For SiO2 (rutile), the thickness of a film with (100) faces is adjusted until the electron affinity comes to 3.434 eV, within 0.010 eV. The electron affinity is calculated with HSE06@PBE in GPAW 26.7.0. Geometries were taken from a PBE relaxation done beforehand. Runs are available only at 6.4, 8.5, 10.6 and 12.7 Å.

The search starts at 6.4 Å. The result is 3.599 eV. The starting setting was the most extreme one available. Its value exceeded the target. Settings on the far side do not exist, so the search moved the other way. With 10.6 Å, the value is 3.440 eV. The search finished after two runs. The last result is within the tolerance.